At which strain along [010] under uniaxial stress does the volume per atom of AlGa3O6 (Cm) reach 10.385 Å³, within 0.009 Å³? PBEsol calculations in VASP 6.6.1 answer this. Only -2, -1, 0, +1 and +2 % are available as settings for the runs.

The run at 0 % comes first and returns 10.342 Å³. The current result is too low. Because stretching a crystal usually gives it more volume, the step goes to +2 %. It gives 10.433 Å³. The linear estimate from the last two runs is about +0.9 %, so the next run is at +1 %, the closest available setting: 10.387 Å³. The result is close enough to 10.385 Å³, and the search ends here.